Finding the strain along [0001] under uniaxial stress at which NiCu (R-3m) reaches a target density

For NiCu (R-3m), we look for the strain along [0001] under uniaxial stress that gives a density of 9.421 g/cm³ within 0.010 g/cm³. Each run is a calculation with PBEsol in VASP. Each run must use one of the following settings: -1.5, 0, +1.5 and +3 %.

The first run, at +1.5 %, gives 9.346 g/cm³.

The value obtained so far is too low. Since stretching a crystal usually lowers its density, the next run uses -1.5 %, which gives 9.492 g/cm³.

From the last two runs, a linear estimate gives about 0.0 %. The next run is made at 0 %, the setting closest to it, with the result 9.422 g/cm³.

The result falls within the tolerance, and the search stops after three runs.

The following table records each of the preceding runs, arranged in the order in which they were made.

```
strain (%)  density (g/cm³)
1.5                   9.346
-1.5                  9.492
0                     9.422
```